Below, the biaxial strain in the (100) plane is varied for Cd3HgSe2S2 (Pmm2) until its mean nearest-neighbour distance lies within 0.0010 Å of 2.5827 Å. The calculations were done in CP2K with PBE+D3(BJ). Calculations are available only at the following settings: -1.5, -0.75, 0, +0.75 and +1.5 %.

A first calculation at 0 % yields 2.5880 Å. The value so far is too high. Since stretching a crystal usually moves its atoms apart, the next run moves to −0.75 %, which gives 2.5824 Å. With this result the target of 2.5827 Å is met, and the search ends. For an exact value of 2.5827 Å, interpolation between the runs gives about −0.710 %.